The search looks for the biaxial strain in the (010) plane that brings the density of Hf2TiNb2N5 (Immm) to 9.63 g/cm³ within 0.02 g/cm³, using MACE-MPA-0 calculations in MACE. Each run must use one of the following settings: 0, +0.75, +1.5 and +2.25 %.

A first run at 0 % yields 9.95 g/cm³. It is known that stretching a crystal usually lowers its density. As the value so far is too high, +0.75 % is chosen next and yields 9.84 g/cm³.

The linear estimate from the last two runs is about +2.18 %. The next run uses the nearest available setting, +2.25 %, and gives 9.63 g/cm³. With this result inside the tolerance, the search for 9.63 g/cm³ is complete.